# Tuning the density of Al12CuIr3 (Pmm2) by pressure

At which pressure does the density of Al12CuIr3 (Pmm2) reach 6.506 g/cm³, within 0.020 g/cm³? Calculations with PET-OMat-S in UPET 0.3.1 answer this. Runs are possible only at the following settings: 0, 2.5, 5 and 10 GPa.

The first run, at 0 GPa, gives 6.400 g/cm³.

So far the result is too low, and because pressure raises the density, the search moves to 5 GPa: 6.634 g/cm³.

The last two runs, joined by a straight line, put the target at about 2.3 GPa. The run at 2.5 GPa, nearest available, gives 6.520 g/cm³.

This is within the tolerance. The search is complete after three runs.

The runs, in the order in which they were carried out, are as follows.

| pressure (GPa) | density (g/cm³) |
|---|---|
| 0 | 6.400 |
| 5 | 6.634 |
| 2.5 | 6.520 |